Calculations with PET-OMat-S in UPET, one candidate at a time, are used to find which of 12 crystals of space group Pmm2 that contain sulfur has a volume per atom of 25.196 Å³, allowing 0.400 Å³. Each candidate comes with a known mean atomic mass, collected in the table below.

| candidate | mean atomic mass (u) |
|---|---|
| Mg2Cd2Te3S | 86 |
| LiScTeS | 53 |
| Sn2SeS | 87 |
| Pb2SeS | 131 |
| Sr2VInS6 | 53 |
| Zn2Cd2TeS3 | 72 |
| MgZnSeS | 50 |
| Ge2SeS | 64 |
| VCuSeS | 56 |
| BaCrTeS | 87 |
| KAlTeS | 56 |
| MgMnSeS | 48 |

In earlier calculations on crystals of space group Pmm2 that contain sulfur, a higher mean atomic mass has mostly been accompanied by a larger volume per atom, which gives the search a sensible direction.

The search starts with Mg2Cd2Te3S, which gives 32.365 Å³. The value lies above the target. A lower mean atomic mass is needed, and MgMnSeS, with 48 u, gives 24.299 Å³. The result falls short, which calls for a crystal with a higher mean atomic mass. The choice falls on LiScTeS, at 53 u, and the calculation gives 22.718 Å³. Contrary to the rule of thumb, LiScTeS lands further from the target, a reminder that the mean atomic mass does not tell the whole story. The search continues from here. Being too low, the result points towards a higher mean atomic mass, so Zn2Cd2TeS3 is tried next. Its mean atomic mass is 72 u, and it yields 25.286 Å³. That falls inside the tolerance, so this is the crystal the search set out to find.